For Ga3InN4 (P-4m2), the aim is to find the biaxial strain in the (001) plane at which the mean nearest-neighbour distance comes to 1.977 Å within 0.002 Å. Calculations with PBEsol, carried out in Quantum ESPRESSO, settle the matter. It should be kept in mind that the available settings are restricted to -1.2, 0, +1.2 and +2.4 %, and no calculation can be performed between or beyond them.

At 0 %, the starting point, the result is 1.980 Å. It is known that stretching a crystal usually moves its atoms apart. With the current value too high, this fixes the side on which the search must continue, and the run with −1.2 % returned 1.972 Å. The search therefore stops here. The target value 1.977 Å lies between the results for the adjacent settings −1.2 % and 0 %, but both miss it by more than the tolerance allows. The better of the two is 0 %, with 1.980 Å, while a straight line through both results meets the target at approximately −0.4 %.